The 9 crystals of four elements are searched for a mean nearest-neighbour distance of 1.473 Å, within 0.020 Å, by calculating one candidate at a time with HSE03 in the unnamed code.

The candidates, with their known mean atomic mass:

```
candidate           mean atomic mass (u)
In2Au2SnSb (R3m)                   144.0
Ti2TaPd3Ge3 (Amm2)                  90.4
Ga3InBSb5 (R3m)                     94.4
Zr3HfCN3 (Pm-3m)                    63.3
HfNb3CN3 (Pm-3m)                    63.9
Ga3InBBi5 (R3m)                    138.0
HfTi3CN3 (Pm-3m)                    47.0
CuCSN (R3m)                         30.4
Ti2Pd3MoGe3 (Amm2)                  81.0
```

The choice is guided by earlier results for crystals of four elements: where the mean atomic mass is higher, the mean nearest-neighbour distance is mostly larger as well. First candidate: Zr3HfCN3, giving 2.293 Å. To bring the value down, CuCSN with a lower mean atomic mass (30.4 u) is calculated next: 1.476 Å. With the result inside the tolerance of the target, this crystal is the one sought. The search took two runs.